## Which of the crystals that contain yttrium has the mean nearest-neighbour distance we want

Here we have 12 crystals that contain yttrium, and we want the one whose mean nearest-neighbour distance is 2.4277 Å, give or take 0.0300 Å. The mean nearest-neighbour distance of each candidate gets calculated with PBEsol in GPAW 26.7.0, one after the other.

Here is the mean atomic mass of each candidate, which is already known:

| candidate | mean atomic mass (u) |
|---|---|
| LuYAl2O6 (P-3m1) | 41.38 |
| YAlO3 (R-3) | 32.78 |
| LuYSc2O6 (R3) | 44.98 |
| Y2AgO4 (I4/mmm) | 49.95 |
| Y4As2O3 (P-6m2) | 61.50 |
| Y2TaNbO8 (P-4m2) | 48.30 |
| Y2Cu3BiO6 (C2/m) | 56.12 |
| Y3InN (Pm-3m) | 79.11 |
| YInGeSe4 (I-4m2) | 84.61 |
| YTi2NbO8 (I-4) | 33.79 |
| YAl8Co4 (I4/mmm) | 41.58 |
| Na3Y3Se2S4 (P-1) | 51.82 |

Here is what guides the choice: among crystals that contain yttrium, a higher mean atomic mass mostly goes with a larger mean nearest-neighbour distance, going by earlier results. We start with LuYSc2O6, whose mean nearest-neighbour distance comes out as 2.1101 Å. Below the target. Next is Y4As2O3, whose mean atomic mass is higher at 61.50 u, giving 2.4206 Å. This is the crystal that meets 2.4277 Å, and we stop.